# Search for the share of As replaced by Sb that gives GaIn5As6 (Cm) a target formation energy

At which share of As replaced by Sb does GaIn5As6 (Cm) have a formation energy of -0.102 eV/atom? A deviation of up to 0.001 eV/atom is accepted. The search uses AM05 calculations run in SIESTA. Only the settings 0, 16.7, 50, 83.3 and 100 % are available for runs.

The search starts at 50 %. The result is -0.152 eV/atom. The result lies below the target. The direction of change is not yet known. A second run follows at 16.7 %. It gives -0.203 eV/atom. By a straight line through the last two points, the target lies near 83 %. 83.3 % is the nearest setting available. It yields -0.102 eV/atom. With -0.102 eV/atom, the run at 83.3 % matches the target of -0.102 eV/atom. No further runs are needed.